## Search over strain along [010] under uniaxial stress for a target band gap in AlGa3O6 (Cm)

The task is to find the strain along [010] under uniaxial stress at which the band gap of AlGa3O6 (Cm) reaches 2.69 eV, within 0.01 eV, using PBEsol calculations in Quantum ESPRESSO. Only the settings -2, -1, 0, +1 and +2 % were available for the runs.

A first run is made at 0 % and gives 2.66 eV. Since the value is below the target and a single run gives no direction, a second run follows at −1 %, giving 2.68 eV. That result lies close enough to 2.69 eV, so no further run is needed.